The uniaxial stress of Al3AsPN (P3m1) should come to -1.05 GPa, within 0.30 GPa. The strain along [0001] under uniaxial stress that achieves this is sought with PBE+D3 in GPAW. Runs are possible only at -1.5, -0.75, +0.75 and +1.5 %.

Starting at +0.75 % yields 1.34 GPa. The value so far is too high. Since more stretching needs more tensile stress, the next setting is -1.5 %. It gives -2.37 GPa.

Drawing a straight line through the last two results puts the target at about -0.70 %. The run at -0.75 %, the nearest setting, gives -1.02 GPa. Here the search ends, since the result is within the tolerance.